Matching a chosen formation energy within a set of crystals that contain titanium

Goal of this workflow: among 14 crystals that contain titanium, find one whose formation energy is within 0.10 eV/atom of −0.53 eV/atom. The candidates are calculated one at a time in VASP 6.6.1 at the PBE level.

For reference, the candidates and their mean nearest-neighbour distances from earlier calculations are:

| candidate | mean nearest-neighbour distance (Å) |
|---|---|
| TiBrCl (P4/nmm) | 2.79 |
| TiPbSeO2 (P4/mmm) | 2.30 |
| ZrHfTiN3 (P-6m2) | 2.22 |
| TiSiO4 (I4_1md) | 1.80 |
| TiNiPdPtSi4 (Pm) | 2.43 |
| TiAlCo (P3m1) | 2.48 |
| CeTi2Ga2Sb (P4mm) | 2.79 |
| TiNi4W (F-43m) | 2.50 |
| TiO2 (Pbcn) | 1.88 |
| SrTiSnPbO6 (F-43m) | 2.16 |
| TiTa3 (Cmmm) | 2.85 |
| Ti2GaSi (P6_3/mmc) | 2.55 |
| TiTaRe2 (P2/m) | 2.69 |
| Ti2NbPt (Heusler) | 2.75 |

The search draws on a trend seen in earlier results for crystals that contain titanium: a larger mean nearest-neighbour distance mostly comes with a higher formation energy.

To begin, we calculate TiO2 and obtain −3.04 eV/atom. That is too low, so we move to a crystal with a larger mean nearest-neighbour distance: TiTaRe2, at 2.69 Å. It gives −0.28 eV/atom. Going by a straight line through the last two points, the target should sit at a mean nearest-neighbour distance of about 2.62 Å. The best match still available is Ti2GaSi, with 2.55 Å. Its result is −0.31 eV/atom. We need to come down, so we try TiNi4W, whose mean nearest-neighbour distance of 2.50 Å is smaller. The calculation gives −0.13 eV/atom. The result for TiNi4W moved away from the target, against the rule of thumb, so mean nearest-neighbour distance is clearly not the only thing that matters. We need to come down, so we try TiNiPdPtSi4, whose mean nearest-neighbour distance of 2.43 Å is smaller. The calculation gives −0.49 eV/atom. That matches −0.53 eV/atom within the tolerance, so this crystal is the one, found after five runs.